## Adjustment of biaxial strain in the (001) plane to meet a maximum zone-centre phonon frequency without LO shift specification for SiGe (P2_1/m)

Target: a maximum zone-centre phonon frequency without LO shift of 486 cm⁻¹ for SiGe (P2_1/m), within 1 cm⁻¹. The setting varied is biaxial strain in the (001) plane, and the maximum zone-centre phonon frequency without LO shift is calculated with r2SCAN using the unnamed code. Only the following settings can be checked: -2, -1, 0, +1 and +2 %.

First, at 0 %: 493 cm⁻¹. Too high. With only one point the direction is unclear, so +2 % was tried next, giving 480 cm⁻¹. From the last two points, a linear estimate places the target at about +1.1 %. The run at +1 %, the closest setting, returns 486 cm⁻¹. The result meets the target (486 cm⁻¹) within tolerance. Search complete.